For 12 crystals of three elements, the longitudinal speed of sound is not yet known. The crystal that reaches 5.20 km/s, within 0.20 km/s, is located by calculating the candidates successively with PBE in VASP.

Earlier calculations provide the mean nearest-neighbour distance for every candidate. These values are given in the following table.

| candidate | structure | mean nearest-neighbour distance (Å) |
|---|---|---|
| SrLiN | P4_2/mmc | 2.193 |
| Nb3MoN4 | Pm-3m | 2.199 |
| Sc3InN4 | P4/mmm | 2.246 |
| Sc2PBr3 | P4/mmm | 2.671 |
| Mg3Se2S | I-4m2 | 2.536 |
| TlBiTe2 | R-3m | 3.251 |
| TiSiO4 | F-43m | 1.662 |
| LiAgS | half-Heusler | 2.601 |
| Pb6SeS5 | C2/m | 2.992 |
| FeCoF4 | Cmmm | 2.020 |
| Al2CuRh | P4/mmm | 2.596 |
| RbHgBr3 | cubic perovskite | 3.058 |

Among crystals of three elements, a larger mean nearest-neighbour distance has generally gone together with a lower longitudinal speed of sound in earlier results, and the search makes use of this. Sc3InN4 is calculated first and gives 8.22 km/s. As the result exceeds the target, the next candidate should have a larger mean nearest-neighbour distance. Pb6SeS5, with 2.992 Å, gives 3.50 km/s. A straight line through the last two results places the target at a mean nearest-neighbour distance of about 2.723 Å. Of the remaining candidates, Sc2PBr3 comes nearest (2.671 Å), and it gives 4.98 km/s. Drawing a straight line through the last two points, one expects the target at a mean nearest-neighbour distance of roughly 2.623 Å. LiAgS, with 2.601 Å, lies nearest to this and yields 4.14 km/s. The result for LiAgS moved away from the target, contrary to the rule of thumb. The mean nearest-neighbour distance is therefore not the only factor, and the search continues. As the result falls short of the target, the next candidate should have a smaller mean nearest-neighbour distance. Mg3Se2S, with 2.536 Å, gives 5.02 km/s. This value agrees with the target of 5.20 km/s within the tolerance, so this crystal is the one sought.